Among 11 crystals that contain tantalum, the one with a density of states near the Fermi level of 0.32 states/eV per atom, within 0.02 states/eV per atom, is sought. The density of states near the Fermi level is calculated with LDA in VASP 6.6.1 for one candidate at a time. Values of mean nearest-neighbour distance from earlier calculations are given for each candidate in the following table.

| candidate | mean nearest-neighbour distance (Å) |
|---|---|
| TaC (P-62m) | 2.145 |
| TiTaC2 (R3m) | 2.034 |
| TaVSiC (R3m) | 2.194 |
| TaMnAlPt (F-43m) | 2.633 |
| TaNbSi (P3m1) | 2.528 |
| TaNbVC3 (P3m1) | 2.145 |
| Ta3Be2 (P4/mbm) | 2.338 |
| TiTaCrC (P-3m1) | 2.253 |
| TaSiC2 (P6_3mc) | 1.947 |
| TaNbRu6 (P4/mmm) | 2.710 |
| TiTaN2 (P-6m2) | 2.134 |

For crystals that contain tantalum, it is known from earlier results that a larger mean nearest-neighbour distance is mostly accompanied by a higher density of states near the Fermi level. This trend is used to select the next candidate.

1. For TaNbSi, the first candidate, the calculated density of states near the Fermi level is 0.49 states/eV per atom.
2. A smaller mean nearest-neighbour distance is sought in the next candidate because the last result lies above the target. This leads to Ta3Be2, with 2.338 Å, which gives 0.78 states/eV per atom.
3. The calculation of Ta3Be2 does not follow the rule of thumb, as the result moved away from the target. Other factors besides the mean nearest-neighbour distance are thus involved, and the search continues. A smaller mean nearest-neighbour distance is sought in the next candidate because the last result lies above the target. This leads to TaSiC2, with 1.947 Å, which gives 0.33 states/eV per atom.

With this result inside the tolerance, the crystal is identified as the one sought, after three runs.